Finding the pressure that gives Mg3ZnO4 (P4/mmm) the wanted lattice parameter a

I looked for the pressure at which Mg3ZnO4 (P4/mmm) has a lattice parameter a of 2.936 Å, within 0.003 Å. The runs used rigid-ion Morse in LAMMPS. We can only run it at 0, 2.5, 5 and 10 GPa.

At 0 GPa, the result was 2.986 Å.

So far the value is too high. Since pressure usually shortens the lattice parameters, the next setting should be 5 GPa. It gives 2.959 Å.

Drawing a straight line through the last two points gives about 9.3 GPa. The closest I could run was 10 GPa, which gave 2.936 Å.

This lies within the tolerance of the target. The search took three runs.